**Search over biaxial strain in the (0001) plane for a target in-plane stress of W2Si (P-31m)**

Goal: an in-plane stress of −1.550 GPa (tolerance 0.300 GPa) for W2Si (P-31m), by adjusting the biaxial strain in the (0001) plane. Method: r2SCAN in VASP. I can only run calculations at the following settings: -2, -1, +1 and +2 %.

The first run, at −2 %, gave −2.807 GPa. So far the result is too low. It is known that more stretching needs more tensile stress. On that basis I continued with −1 %, which gave −1.709 GPa. The result lies within the tolerance of the target, so no further runs are needed.